Using the unnamed code with HSE06, the workflow calculates the Debye temperature of 13 crystals of three elements one by one until it finds a value of 457.02 K, within 20.00 K.

Each candidate's mean nearest-neighbour distance has been calculated before, and the table below summarizes these results.

\begin{tabular}{lrr}
\hline
candidate & structure & mean nearest-neighbour distance (Å) \\
\hline
Zr4Si3Ge5 & Cm & 2.632 \\
HfTaAl4 & F-43m & 2.733 \\
TaVB4 & Pmma & 1.934 \\
Ta2Al3Ni & P6\_3/mmc & 2.574 \\
WSiGe & I4mm & 2.613 \\
TiNbAl2 & P4/mmm & 2.815 \\
CdPb3S4 & Pm-3m & 2.928 \\
AlCo2Ge2 & P-3m1 & 2.357 \\
MgHgTe2 & I-42d & 2.809 \\
AlRu3Mo2 & P4/mmm & 2.614 \\
Ti7TaC4 & R3m & 2.086 \\
ZrTaC2 & R-3m & 2.259 \\
HfZn3Ga3 & R-3m & 2.773 \\
\hline
\end{tabular}

For crystals of three elements, a larger mean nearest-neighbour distance has mostly been found together with a lower Debye temperature in earlier results. The search uses this to decide which candidate to calculate next. The first candidate is AlRu3Mo2, whose Debye temperature comes out as 489.30 K. Since the result lies above the target, a crystal with a larger mean nearest-neighbour distance is taken next: Zr4Si3Ge5, at 2.632 Å, which gives 480.92 K. With the last result too high, HfTaAl4 is chosen next for its larger mean nearest-neighbour distance of 2.733 Å. Its calculation gives 454.30 K. This crystal satisfies the target within the tolerance, which ends the search after three runs.